Question: which of the 15 crystals that contain copper reaches a formation energy of −1.692 eV/atom, within 0.070 eV/atom? It is answered by calculating one candidate at a time with PBEsol in Quantum ESPRESSO.

The mean atomic mass of each candidate is already known:

| candidate | structure | mean atomic mass (u) |
|---|---|---|
| SrCuP | P6_3/mmc | 60.71 |
| GaCu2BSe4 | I-4 | 65.44 |
| AlCu2Ag2 | R3m | 73.96 |
| Al4CoCu | P4/mmm | 38.40 |
| Al2CuAgCl8 | P-4 | 42.41 |
| LiCu7O4 | P2/m | 42.98 |
| InCu2Ag | P-3m1 | 87.45 |
| Al3NiCu2 | P-3m1 | 44.46 |
| GaCuSiO4 | C2/m | 32.19 |
| ZnBe2Cu3 | P-3m1 | 45.67 |
| CsVCuN2 | P-4m2 | 55.08 |
| CoNiCu | C2/m | 60.39 |
| AlCuRh | P3m1 | 64.48 |
| Mn4Cu | R-3m | 56.66 |
| ScCuSO | R3m | 39.14 |

Among crystals that contain copper, a higher mean atomic mass has mostly gone with a higher formation energy in earlier results, so the search uses this as a guide.

First comes LiCu7O4. Its formation energy is −0.567 eV/atom.

The result lies above the target, so GaCuSiO4, whose mean atomic mass is lower at 32.19 u, is tried. It gives −1.733 eV/atom.

This is the crystal that was looked for, so the search ends here.